Target: a maximum zone-centre phonon frequency without LO shift of 147 cm⁻¹ for TeSe (P4/mmm), within 1 cm⁻¹, reached by adjusting the strain along [110] under uniaxial stress. Each run is a PET-OMAD-S calculation in UPET. The available settings are limited to -2.25, -1.5, -0.75 and 0 %.

A first run at 0 % gives 137 cm⁻¹. The result from the first run, made at one end of the settings, is too low. The search is thus confined to one side, and −0.75 % follows. The value obtained is 142 cm⁻¹.

The last two runs, joined by a straight line, point to about −1.50 %. At −1.5 %, the nearest available, 147 cm⁻¹ is obtained. With this, the target of 147 cm⁻¹ is matched within the tolerance. The search ends here.